Target: a density of 3.78 g/cm³ for TiO2 (I4_1/amd), within 0.01 g/cm³. Setting: biaxial strain in the (001) plane. Method: PBE in Quantum ESPRESSO. For this, the options are -1.2, 0, +1.2 and +2.4 %, with nothing outside that list.

The first run, at -1.2 %, gives 3.81 g/cm³.
The value so far is too high. Since stretching a crystal usually lowers its density, the next run uses +1.2 %, which gives 3.76 g/cm³.
Using a straight line through the two latest runs, the estimate is about +0.2 %. The nearest setting available is 0 %. Result: 3.78 g/cm³.
That falls within tolerance, which finishes the search in three runs.

All of the runs above appear in the following table, in order of execution.

| strain (%) | density (g/cm³) |
|---|---|
| -1.2 | 3.81 |
| 1.2 | 3.76 |
| 0 | 3.78 |